Which of 10 crystals with the rock-salt structure has a density of states near the Fermi level of 0.758 states/eV per atom, to within 0.020 states/eV per atom? We calculate the density of states near the Fermi level one candidate at a time with AM05 in Elk. Before these calculations, all structures had been relaxed with r2SCAN. Each candidate's mean atomic mass is available in advance, as listed below.

```
candidate  mean atomic mass (u)
ZrN                       52.62
LaTe                     133.25
PdTe                     117.01
TaC                       96.48
PdH                       53.71
CdO                       64.20
HfC                       95.25
CdSe                      95.69
HfN                       96.25
HfB                       94.65
```

Among crystals with the rock-salt structure, a higher mean atomic mass has in earlier results mostly gone with a higher density of states near the Fermi level, and we use this to pick the next candidate.

Our first choice is PdTe, with a result of 0.634 states/eV per atom. This is too low, so we go to a crystal with a higher mean atomic mass: LaTe, whose mean atomic mass is 133.25 u. It gives 0.748 states/eV per atom. So this is the crystal that matches the target of 0.758 states/eV per atom, and the search ends.